At which pressure does the lattice parameter a of PbSb2O6 (P-31m) reach 5.273 Å, within 0.002 Å? Answered by MS2 calculations in VASP. Settings other than 0, 2.5, 5 and 7.5 GPa cannot be run.

Beginning at 0 GPa: 5.318 Å. The result so far is too high, and pressure usually shortens the lattice parameters. 2.5 GPa is therefore next and gives 5.300 Å. Right direction, not far enough. Next 5 GPa: 5.285 Å. By a linear estimate the target lies at about 7.0 GPa. Next run at 7.5 GPa, the nearest setting: 5.274 Å. This lies within tolerance. No further runs are needed.